Here we search for the strain along [11-20] under uniaxial stress that brings the volume per atom of CoNi2Cu (R3m) to 10.964 Å³, to within 0.010 Å³. Each trial is a calculation with PET-OMat-S in UPET. Only -2.4, -1.2, 0, +1.2 and +2.4 % are available as settings for the runs, and any answer must be chosen from among them.

Our first calculation, at 0 %, yields 11.018 Å³. Since the result so far is too high and since stretching a crystal usually gives it more volume, the sensible next step is −1.2 %. Running it gives 10.962 Å³. With 10.962 Å³ at −1.2 %, we have reached the target of 10.964 Å³. The search took two runs. For a more precise answer, interpolation between the runs puts exactly 10.964 Å³ at about −1.16 %.